## Finding the pressure that gives CsPbI2Cl (Pmmm) a chosen lattice parameter b

Question: at which pressure does the lattice parameter b of CsPbI2Cl (Pmmm) reach 5.5335 Å, within 0.0100 Å? Calculations with PBE in VASP answer it. The accessible settings are limited to 0, 1, 2, 3 and 4 GPa.

A first run at 0 GPa yields 5.6640 Å.

2 GPa is chosen next, because the value is too high and pressure usually shortens the lattice parameters. It gives 5.5379 Å. That is within the tolerance. The search stops here, after two runs.